Mo2TeSe2S (P3m1): setting the band gap by way of the strain along [0001] under uniaxial stress

The question here is at which strain along [0001] under uniaxial stress the band gap of Mo2TeSe2S (P3m1) reaches 0.34 eV, within 0.01 eV, and we answer it with LDA calculations in PySCF. Before any of this, the structures had been relaxed with a different method, PBE+D3(BJ). What we have to work with is a fixed set of settings, namely -2.25, -1.5, -0.75 and 0 %.

We start at -0.75 %, which gives 0.39 eV. That is too high, and from a single run we can't tell which way to move, so the second run goes at 0 %. It gives 0.43 eV. Drawing a straight line through the last two points puts the target near -1.69 %, so we go to -1.5 %, the closest available setting, and get 0.34 eV. So we have hit the target of 0.34 eV within the tolerance, and it took three runs in total.